BaF2 (fluorite): finding the biaxial strain in the (001) plane that gives a wanted density

This entry tracks a search for the biaxial strain in the (001) plane that brings the density of BaF2 (fluorite) to 5.034 g/cm³, within 0.008 g/cm³, using PET-OMAD-S calculations in UPET 0.3.1. Calculations are available only at the following settings: -3, -2, -1 and 0 %.

Starting from 0 %, the first result is 4.989 g/cm³. The value so far is too low. Since stretching a crystal usually lowers its density, the next setting to try is -2 %, which gives 5.087 g/cm³. A straight line through the last two runs reaches the target at about -0.9 %. The nearest available setting is -1 %, which gives 5.035 g/cm³. That meets the target within the tolerance, which ends the search after three runs.